**The mean nearest-neighbour distance of crystals of space group P3m1 that contain nitrogen: locating a crystal with a wanted value**

Among 15 crystals of space group P3m1 that contain nitrogen, the one with a mean nearest-neighbour distance of 1.7843 Å is to be found, to within 0.0200 Å. The candidates are calculated one at a time in VASP with r2SCAN. Before the search is started, the mean atomic mass is known for every candidate, as shown below.

| candidate | mean atomic mass (u) |
|---|---|
| TiTaNbN3 | 60.62 |
| YScBN3 | 31.12 |
| AlGaIn2N4 | 47.80 |
| In3As2N | 84.72 |
| Ga4SbN3 | 55.33 |
| GaBAsN | 42.37 |
| MgSiN2 | 20.10 |
| YScAlN3 | 33.81 |
| MgMoN2 | 37.07 |
| ScIn3N4 | 55.68 |
| HfTaWN3 | 97.55 |
| Hf4TiNbN6 | 78.23 |
| YScGaN3 | 40.93 |
| B3SbN2 | 30.37 |
| Sc3Al3Ga2N8 | 29.21 |

From earlier results it is known that, for crystals of space group P3m1 that contain nitrogen, the mean nearest-neighbour distance is mostly larger when the mean atomic mass is higher. This rule, which is limited to crystals of space group P3m1 that contain nitrogen, is followed here.

To begin with, the mean nearest-neighbour distance of MgMoN2 is calculated. It is 2.1154 Å.

The value is too high. The next candidate is therefore MgSiN2, whose mean atomic mass of 20.10 u is lower, and 1.7787 Å is found for it.

Since the result is close enough to the target, 1.7843 Å, this crystal is taken as the answer.